### Locating a required minimum direct gap among crystals that contain iodine

The question is which of 13 crystals that contain iodine reaches a minimum direct gap of 2.36 eV to within 0.10 eV. Candidates are calculated one after another with PBEsol in FLEUR. No relaxation was performed at this stage. The structures had already been relaxed with r2SCAN. The candidates with their known mean atomic mass are as follows.

| candidate | mean atomic mass (u) |
|---|---|
| Rb2AgI3 (P-3m1) | 109.92 |
| Ca3H2I4 (I4/mmm) | 69.98 |
| Cs2HfI6 (Fm-3m) | 133.97 |
| RbI (rock salt) | 106.18 |
| Na2PtI6 (Fm-3m) | 111.38 |
| CsPbI2Br (Pmmm) | 134.76 |
| CsSnI2Br (Pmmm) | 117.06 |
| SrI2 (fluorite) | 113.81 |
| CsGeI2Br (Pmmm) | 107.85 |
| CsPbI3 (cubic perovskite) | 144.16 |
| K2AgI3 (P-3m1) | 94.46 |
| Rb2PtI6 (Fm-3m) | 125.27 |
| TlGeI3 (R3m) | 131.54 |

Earlier work on crystals that contain iodine shows that a higher mean atomic mass is mostly found together with a smaller minimum direct gap, and this is used to direct the search.

First to be calculated is CsGeI2Br, with 1.79 eV. Since the value lies below the target, K2AgI3 is chosen for its lower mean atomic mass of 94.46 u. Its result is 2.37 eV. This crystal meets the target of 2.36 eV, which concludes the search after two runs.